Calculations with PBEsol in VASP determine the share of Pb replaced by Ge at which the band gap of Si3PbC4 (P-43m) comes to 2.00 eV, within 0.03 eV. Calculations are available only at 0, 33.3, 66.7 and 100 %.

At 66.7 %, the first result is 1.54 eV.
The result falls short of the target, and one run cannot show the way, so a run at 100 % follows. It yields 1.52 eV.
Since the last step led away from the target, the search turns to 33.3 %, giving 1.76 eV.
Not far enough yet. Continuing to 0 % gives 2.02 eV.
This meets the target within the tolerance, and no further runs are needed.
Interpolation between the runs puts exactly 2.00 eV at about 2.6 %.